### Selecting crystals of space group C2/m by formation energy

For 13 crystals of space group C2/m, the question is which one has a formation energy of -1.3942 eV/atom within 0.0600 eV/atom. Runs use PBE with VASP, one crystal at a time. The candidates and their mean atomic masses, known in advance:

| candidate | mean atomic mass (u) |
|---|---|
| Ti2Nb5 | 80.0 |
| Co2Ir | 103.4 |
| Y2Sc2InN5 | 45.3 |
| CaTaPd4P4 | 77.1 |
| Fe4Ni8As5 | 62.8 |
| Mg2Ti3O8 | 24.6 |
| Fe3Co2Pd5 | 81.8 |
| RbLuAg8Sb4 | 115.0 |
| Na4CuAuP2 | 51.8 |
| Li4Sc2TaNbS8 | 40.5 |
| Pb2BiAsS6 | 89.1 |
| GePbI4 | 131.2 |
| Zn2Ga7Ni4 | 65.7 |

The candidates are crystals of space group C2/m. Earlier results for crystals of space group C2/m indicate that a higher mean atomic mass mostly comes with a higher formation energy, and this guides which candidate is tried.

Starting with Ti2Nb5, the calculated formation energy is 0.0108 eV/atom. Too high: the search moves to a lower mean atomic mass, choosing Mg2Ti3O8 (24.6 u). The result is -2.9526 eV/atom. A linear estimate through the last two points gives a mean atomic mass of about 53.7 u, so Na4CuAuP2, at 51.8 u, is next. It yields -0.4448 eV/atom. Linear estimate: a mean atomic mass of about 41.5 u. The nearest remaining candidate, Li4Sc2TaNbS8 (40.5 u), gives -1.4226 eV/atom. This crystal is the one sought, and the search ends after four runs.